The question addressed here is which share of Ge replaced by Si brings the formation energy of PdGe (Pnma) to -0.6274 eV/atom, to within 0.0050 eV/atom, and it is answered by a series of PET-OMAD-S calculations with UPET 0.3.1. Only the settings 0, 25, 50, 75 and 100 % are admissible in the runs, which means that the search proceeds over these values alone.

At 75 %, the starting point of the search, the result is -0.5944 eV/atom. Because the value is too high and the direction of the change is not yet known, a second calculation is carried out at 25 %, giving -0.5413 eV/atom.

The last step went the wrong way, so the next run is made on the other side, at 100 %, and gives -0.6255 eV/atom. The target of -0.6274 eV/atom is thus met within the tolerance, which concludes the search.